## Matching a set shortest interatomic distance for WSe2 (rutile) by varying the uniaxial strain along z

This entry records a search for the uniaxial strain along z that brings the shortest interatomic distance of WSe2 (rutile) to 2.469 Å, with a tolerance of 0.002 Å. Each run uses r2SCAN in the unnamed plane-wave code. The settings open to calculation are limited to -3.31, 0, +1.14 and +2.6 %.

At 0 %, the first calculation gives 2.497 Å.

At this stage the result is too high. It is known that stretching a crystal usually moves its atoms apart, so the search moved to -3.31 %, which gave 2.470 Å. As this is within the tolerance around the target, the search ends.